## Pressure needed for a given lattice parameter c in Cu2IrReN6 (R-3)

Calculations with PBEsol, run in GPAW, were used to find the pressure that brings the lattice parameter c of Cu2IrReN6 (R-3) to 13.3282 Å, allowing a deviation of 0.0200 Å. For this question the available runs cover 0, 4, 8, 12 and 16 GPa only.

A first calculation at 0 GPa returns 13.5318 Å. The value so far is too high, and since pressure usually shortens the lattice parameters, the next setting to try is 8 GPa, which gives 13.3379 Å. The result lies within the allowed deviation from the target, so the search ends after two runs.